Here the aim was an elastic constant C44 of 101.83 GPa, within 8.00 GPa, among 11 elemental crystals. Each candidate was calculated in turn at the EAM level in LAMMPS. For each candidate, the table below lists the mean nearest-neighbour distance from earlier calculations.

```
candidate      mean nearest-neighbour distance (Å)
Ru (fcc)                                    2.7253
Ti (bcc)                                    2.8509
Au (hcp)                                    2.8760
Pd (P6_3/mmc)                               2.7440
Re (fcc)                                    2.7554
Co (fcc)                                    2.5093
Fe (bcc)                                    2.4820
Mg (fcc)                                    3.1775
Ag (P6_3/mmc)                               2.8870
Zr (hcp)                                    3.1879
Pd (bcc)                                    2.7011
```

In earlier results for elemental crystals, those with a larger mean nearest-neighbour distance were mostly found to have a lower elastic constant C44, and the candidates were selected accordingly.

With Fe as the first candidate, the elastic constant C44 is 116.82 GPa. Next, Co was chosen for its larger mean nearest-neighbour distance of 2.5093 Å, since the previous value was too high. It yields 99.07 GPa. No other candidates were needed, because this crystal meets the target of 101.83 GPa within the tolerance.